# Determination of the biaxial strain in the (001) plane giving a set maximum zone-centre phonon frequency without LO shift for SiC (zinc blende)

We seek the biaxial strain in the (001) plane that brings the maximum zone-centre phonon frequency without LO shift of SiC (zinc blende) to 784 cm⁻¹, within 2 cm⁻¹, using PBE+D3 calculations in GPAW 26.7.0. Only the settings -3, -2, -1 and 0 % are available for calculation.

The first run is at −1 % and gives 798 cm⁻¹.

The value is too high. One run does not give the direction, so a second run follows at −2 %: 813 cm⁻¹.

The last two runs, joined by a straight line, put the target near −0.1 %. Run at 0 %, the closest available: 784 cm⁻¹.

This is close enough to the target, and the search ends here after three runs.